Goal: a mean nearest-neighbour distance of 2.403 Å for MgZnSeS (P3m1), within 0.001 Å, set by biaxial strain in the (0001) plane. All runs are PBEsol calculations in Quantum ESPRESSO. Only the following settings are available for runs: -1.5, -1, -0.5 and 0 %.

The first run, at 0 %, gives 2.417 Å. The value is too high. Since stretching a crystal usually moves its atoms apart, the next run uses −0.5 %, which gives 2.412 Å. A linear estimate from the last two runs puts the target at about −1.40 %. The run at −1.5 %, the closest setting, gives 2.403 Å. The search ends at −1.5 %: 2.403 Å meets 2.403 Å, after three runs.